Task: find the share of N replaced by P that brings the band gap of Li3N (P6/mmm) to 1.173 eV (tolerance 0.004 eV). Method: optB88-vdW, program: CP2K. The structures used here are those relaxed with PBEsol. Only the following settings are available for calculation: 0, 33.3, 66.7 and 100 %.

At 33.3 %, the first run yields 1.185 eV. The value is too high, and the direction is not yet known. A second run at 0 % gives 1.235 eV. The value moved away from the target. Turning to the other side, to 66.7 %, gives 1.174 eV. With 1.174 eV at 66.7 %, the condition is fulfilled after three runs.

The following table gives all runs in chronological order.

<table>
<tr><th>share replaced (%)</th><th>band gap (eV)</th></tr>
<tr><td>33.3</td><td>1.185</td></tr>
<tr><td>0</td><td>1.235</td></tr>
<tr><td>66.7</td><td>1.174</td></tr>
</table>